### Finding the biaxial strain in the (001) plane at which MnFe5Ni6 (P4/mmm) reaches a target net spin moment per atom

Calculations at the PBEsol level in VASP were used to locate the biaxial strain in the (001) plane at which MnFe5Ni6 (P4/mmm) attains a net spin moment per atom of 1.43 μB, to within 0.01 μB. Runs can be carried out only at -3, -2, -1 and 0 %, with no intermediate settings.

Starting at 0 %, we obtain 1.45 μB. With the first run placed at one end of the range of settings and its result too high, all remaining candidates lie on a single side. Among them, -1 % comes next, and it gives 1.43 μB. The target is met at -1 %, where we obtain 1.43 μB, after a total of two runs.